A crystal with the chosen minimum optical phonon frequency among crystals that contain aluminium

This entry searches 16 crystals that contain aluminium for one with a minimum optical phonon frequency of 54 cm⁻¹, allowing 4 cm⁻¹. I calculate candidates in turn with SevenNet-l3i5, using SevenNet 0.13.0.

The following table shows the bulk modulus of the candidates, as obtained in earlier calculations.

| candidate | bulk modulus (GPa) |
|---|---|
| TiAl4C4 (P-3m1) | 168 |
| Al3As2P (I-4m2) | 75 |
| TaNb5Al4Mo6 (C2) | 184 |
| ScAlCu2O4 (P-3m1) | 148 |
| AlInCu2Te4 (I-4) | 46 |
| YAlGa (Cmcm) | 70 |
| Al5Ni (P4/mmm) | 105 |
| YSc4AlN6 (C2) | 198 |
| ScAlO3 (C2/m) | 154 |
| AlGa4Sb2As3 (Cm) | 52 |
| Sr5AlIn4 (P4/mmm) | 28 |
| AlCoAg (R3m) | 132 |
| ScAlGaInSe6 (R3) | 60 |
| MnAl4NiRh2 (Cmmm) | 156 |
| Al7Co4Rh3 (P3m1) | 147 |
| AlNi5As (P4/mmm) | 181 |

For crystals that contain aluminium, those whose bulk modulus is higher have mostly had a minimum optical phonon frequency that is higher as well, according to earlier results. That guides which candidate comes next.

First candidate: ScAlCu2O4, with a minimum optical phonon frequency of 61 cm⁻¹. Above target. The next choice is AlCoAg, with a lower bulk modulus of 132 GPa, giving 74 cm⁻¹. The result for AlCoAg goes against the guide, so bulk modulus cannot be the only factor. The search continues from here. Since the value is too high, a lower bulk modulus is needed. Al5Ni has 105 GPa and gives 63 cm⁻¹. The last two results, on a straight line, call for a bulk modulus near 83 GPa. Al3As2P comes closest with 75 GPa and gives 94 cm⁻¹. Al3As2P does not follow the rule of thumb: its result moved away from the target. So bulk modulus is not the whole story. The search goes on. Since the value is too high, a lower bulk modulus is needed. Sr5AlIn4 has 28 GPa and gives 31 cm⁻¹. A straight line through the last two results puts the target at a bulk modulus of about 45 GPa. Of those left, AlInCu2Te4 comes nearest (46 GPa). It gives 53 cm⁻¹. With this, the crystal that meets the target of 54 cm⁻¹ is found, and the search ends.